## Density of Ba3ZrTi2O9 (P4mm) as a function of strain along [100] under uniaxial stress

The runs below seek the strain along [100] under uniaxial stress at which Ba3ZrTi2O9 (P4mm) has a density of 6.16 g/cm³, within 0.01 g/cm³. All of them were carried out with PBEsol in VASP. The settings available for runs are -1.2, 0, +1.2 and +2.4 %, and each run uses exactly one of them.

The search begins at 0 %, where the result is 6.19 g/cm³. The result up to here was too high. Given that stretching a crystal usually lowers its density, the appropriate next setting was +2.4 %, and it gave 6.12 g/cm³. A straight line through the last two runs reaches the target at about +1.0 %. The nearest available setting is +1.2 %, and the run there gives 6.16 g/cm³. This meets the target of 6.16 g/cm³ within the tolerance, and the search stopped after three runs in total.